Exercise: at which biaxial strain in the (100) plane does the band gap of Sr2TiSnO6 (I4/m) reach 3.42 eV, within 0.02 eV? We answer this with calculations using WC in GPAW 26.7.0. Before these calculations, the structures had been relaxed with PBEsol. The allowed settings are -4.5, -3, -1.5 and 0 %. We cannot run a calculation at any other setting.

Start with -3 %. The calculation returns 3.32 eV.

This is too low. One run does not show which way to go. So a second run is made at -1.5 %. It gives 3.20 eV.

Fit a straight line to the last two points. The target falls at about -4.3 %. So the next run is at -4.5 %. It gives 3.41 eV.

This value is close enough to the target of 3.42 eV. The search stops here.